The question is at which pressure the lattice parameter c of Y2Al2SiGe (Amm2) reaches 9.976 Å, within 0.020 Å. Calculations with PBEsol in GPAW are used to answer it. The accessible settings are limited to 0, 4, 8 and 16 GPa, and the answer is therefore confined to these values.

At 0 GPa, the result was 10.257 Å. Since the value so far is too high and pressure usually shortens the lattice parameters, the search continued with 4 GPa. This run gave 10.109 Å. A linear estimate from the last two results places the target near 7.6 GPa. The run at 8 GPa, the closest setting available, gave 9.987 Å. The result agrees with the target of 9.976 Å within the tolerance, so no further runs are needed. The search took three runs.